The question is which of 12 crystals that contain scandium has a formation energy of -0.54 eV/atom, within 0.05 eV/atom. We calculate the formation energy with PBE in GPAW, one candidate at a time.

The table below lists the volume per atom of each candidate, taken from earlier calculations.

| candidate | structure | volume per atom (Å³) |
|---|---|---|
| Na3Sc3Ag6As4P2 | P321 | 19.59 |
| ScNb2AsS4 | P-3m1 | 19.77 |
| ScCr2CuS4 | P4/mmm | 16.59 |
| Sc3Cu2Ru | P-3m1 | 17.01 |
| ScInS3 | Cm | 22.40 |
| ScPb2AsO6 | Imm2 | 12.67 |
| MgSc | CsCl type | 23.25 |
| ScN | rock salt | 11.44 |
| ScAl2InN4 | Ama2 | 12.82 |
| Sc3ZrHf2FeTe2 | Amm2 | 21.19 |
| YScN2 | P4/mmm | 13.16 |
| ScInFeS4 | Imma | 21.21 |

Within crystals that contain scandium, earlier results link a larger volume per atom to a higher formation energy in most cases. This relation shapes the choice of candidates.

1. For the first candidate, MgSc, the result is -0.04 eV/atom.
2. The result is above the target, which points to a crystal with a smaller volume per atom. Next is Na3Sc3Ag6As4P2 (19.59 Å³), giving -0.55 eV/atom.

This crystal is the one we were looking for, so the search stops here.